We search 9 crystals that contain barium for one with a volume per atom of 12.9 Å³, within 0.5 Å³. One candidate at a time is calculated with PET-OMat-S in UPET 0.3.1.

The mean atomic mass is known for all candidates and is given below.

```json
[
  {"candidate": "Ba2HfVO6 (P4/mmm)", "mean atomic mass (u)": 60.0},
  {"candidate": "BaTi2Sb2S (P4/mmm)", "mean atomic mass (u)": 84.8},
  {"candidate": "BaFe2PbO6 (P4/mmm)", "mean atomic mass (u)": 55.2},
  {"candidate": "Ba3BiN (Pm-3m)", "mean atomic mass (u)": 127.0},
  {"candidate": "BaHfTi2O6 (P4/mmm)", "mean atomic mass (u)": 50.8},
  {"candidate": "BaCoF6 (R-3m)", "mean atomic mass (u)": 38.8},
  {"candidate": "BaTiTe2H2 (Pmm2)", "mean atomic mass (u)": 73.7},
  {"candidate": "Ba2ZnN2 (I4/mmm)", "mean atomic mass (u)": 73.6},
  {"candidate": "BaHfV2O7 (Imma)", "mean atomic mass (u)": 48.2}
]
```

Among crystals that contain barium, a higher mean atomic mass mostly goes with a larger volume per atom, as earlier results show. We use this to choose among the candidates. The first candidate is BaTi2Sb2S. Its volume per atom comes out as 24.8 Å³. Too high. Following the rule of thumb, we pick BaHfV2O7, with a lower mean atomic mass of 48.2 u. The result is 12.6 Å³. This crystal meets the target of 12.9 Å³ within the tolerance. The search ends here, after two runs.